Question: which of 13 crystals of space group Cm has a maximum zone-centre phonon frequency without LO shift of 295.87 cm⁻¹, within 20.00 cm⁻¹? The maximum zone-centre phonon frequency without LO shift is calculated for one candidate at a time with PET-OMat-S+D3(BJ) in UPET.

Candidates and their mean nearest-neighbour distance from prior calculations:

```
candidate    mean nearest-neighbour distance (Å)
SiGeP2                                     2.299
W2MoSeS5                                   2.415
GeSn2Se5S                                  2.609
Bi3SbTe5Se                                 3.002
Zr2Hf3SeS9                                 2.548
Al4GaSb4As                                 2.581
WMoO4                                      2.046
YSc2GaN4                                   2.171
Y2VInO7                                    1.928
Al2Ga5InSb8                                2.667
As4Se3S3                                   2.428
In3Se2S                                    2.600
Sb6Te4Se3S2                                2.869
```

Earlier results for crystals of space group Cm show that a larger mean nearest-neighbour distance mostly goes with a lower maximum zone-centre phonon frequency without LO shift. This guides the choice of the next candidate.

For As4Se3S3, calculated first, the result is 329.29 cm⁻¹. A larger mean nearest-neighbour distance should lower the result. Candidate Zr2Hf3SeS9 (2.548 Å) gives 337.84 cm⁻¹. The value for Zr2Hf3SeS9 went the wrong way. The mean nearest-neighbour distance is evidently not the only factor. Since the value is above the target, GeSn2Se5S follows, with its larger mean nearest-neighbour distance of 2.609 Å. It gives 293.48 cm⁻¹. This crystal meets the target within tolerance, found after three runs. End of search.